The task is to find, among 11 crystals that contain aluminium, one whose minimum direct gap equals 0.6 eV within 0.1 eV. Each candidate is calculated in turn with GPAW 26.7.0 at the PBE+D3(BJ) level. The following table gives the mean atomic mass, already known, for every candidate.

| candidate | structure | mean atomic mass (u) |
|---|---|---|
| LaAlO3 | R3m | 42.78 |
| AlInO3 | P6_3/mmc | 37.96 |
| Al2Ga6TeSe7 | P3m1 | 72.04 |
| AlGa2InS6 | Cm | 47.36 |
| Al2TeSe | P-6m2 | 65.13 |
| Zn2Al2S5 | P-3m1 | 38.34 |
| AlGaIn2Te2Se2 | Pm | 92.44 |
| AlIn2As3 | I-4m2 | 80.23 |
| Al2AsP | Pmn2_1 | 39.96 |
| Al2SeS | Cm | 41.25 |
| Al2CdSiO6 | P-3m1 | 29.05 |

The choice is guided by earlier results for crystals that contain aluminium, in which the minimum direct gap is mostly smaller where the mean atomic mass is higher.

The first candidate is AlGa2InS6, and its minimum direct gap comes out as 1.2 eV. As the value lies above the target, Al2Ga6TeSe7 is selected, having a higher mean atomic mass of 72.04 u. It gives 0.6 eV. The search is ended here, since this crystal is the one sought. It was found after two runs.